Among 11 sheets that contain iodine, we look for one whose density of states near the Fermi level comes to 1.107 states/eV per atom, allowing 0.020 states/eV per atom either way. We calculate the density of states near the Fermi level with rev-vdW-DF2 in VASP, one crystal at a time. For each candidate, the mean nearest-neighbour distance is already known from earlier calculations. The table that follows lists them.

```
candidate                            form  mean nearest-neighbour distance (Å)
TaInPI                           2 layers                               2.6184
FeI2                             4 layers                               2.8031
MoPI                             3 layers                               2.5649
Fe2AsI                       single layer                               2.4960
FeCoPI                           3 layers                               2.2465
FeCuI4                       single layer                               2.7286
CoI2       turned 180°, I over a deeper I                               2.6484
CoNiAsI                          2 layers                               2.3339
CoNiI4                           2 layers                               2.6572
LiFeI4                       single layer                               2.7730
CrPI                             4 layers                               2.5019
```

When we choose among the candidates, a pattern from earlier results helps. In sheets that contain iodine, those with a larger mean nearest-neighbour distance mostly also have a higher density of states near the Fermi level.

We begin the search with MoPI. The result is 0.407 states/eV per atom.

Too low. So the next pick has a larger mean nearest-neighbour distance. FeI2, with 2.8031 Å, gives 1.105 states/eV per atom.

This falls within the tolerance, so the search is complete after two runs, and this crystal is our answer.